## Selecting from crystals of three elements a crystal with a chosen transverse speed of sound

Which of 10 crystals of three elements reaches a transverse speed of sound of 3.9 km/s, within 0.1 km/s, is settled by calculation. With MACE-MPA-0 in MACE, the candidates are treated one at a time.

Earlier calculations give the mean nearest-neighbour distance of every candidate. These values are collected in the following table.

| candidate | mean nearest-neighbour distance (Å) |
|---|---|
| Ga2PN (P3m1) | 2.0900 |
| YNbO4 (P2_1/c) | 2.0381 |
| TaNb5N6 (P-6m2) | 2.2139 |
| Hf5B4C (R-3m) | 2.3947 |
| GdAuSn (half-Heusler) | 2.9390 |
| MgPbO3 (cubic perovskite) | 2.2604 |
| YbZrSi2 (Amm2) | 2.6419 |
| TiVO4 (P2_12_12_1) | 1.8570 |
| Ag2ICl (R-3m) | 2.9146 |
| Zn4Bi3Sb (P-6m2) | 2.7885 |

The choice is guided by what earlier results show for crystals of three elements: a larger mean nearest-neighbour distance usually comes with a lower transverse speed of sound.

For TiVO4, the first candidate, the calculation gives a transverse speed of sound of 4.1 km/s.

This is too high, so the next candidate should have a larger mean nearest-neighbour distance: YNbO4, with a mean nearest-neighbour distance of 2.0381 Å. It gives 3.9 km/s.

This crystal is therefore the one we were looking for.